**Lattice parameter a of Al2SbP (P4/mmm) as a function of pressure**

Calculations with PBE in GPAW 26.7.0 are used to locate the pressure at which the lattice parameter a of Al2SbP (P4/mmm) equals 3.7782 Å to within 0.0040 Å. Runs are available only at 0, 1.5, 3 and 6 GPa.

Run 1 at 1.5 GPa: 3.8411 Å.

The result so far is too high. Since pressure usually shortens the lattice parameters, the next run uses 6 GPa, which gives 3.7783 Å.

This meets the target of 3.7782 Å within the allowed deviation. No further runs are needed.